# Share of W replaced by Co needed for a target distance to the site's neighbours in W (bcc)

At which share of W replaced by Co does the distance to the site's neighbours of W (bcc) reach 2.7349 Å, within 0.0020 Å? Calculations with PBE in VASP answer this. The data set covers 0, 3.12, 6.25 and 12.5 % and no other settings.

At 0 %, the first run gives 2.7591 Å. The first result, from an end setting, was too high. Settings on one side are all that is left. We try 3.12 % next. The result is 2.7422 Å. The direction is right, but the step was too small. A run at 6.25 % gives 2.7339 Å. This is within the tolerance. The search ends here.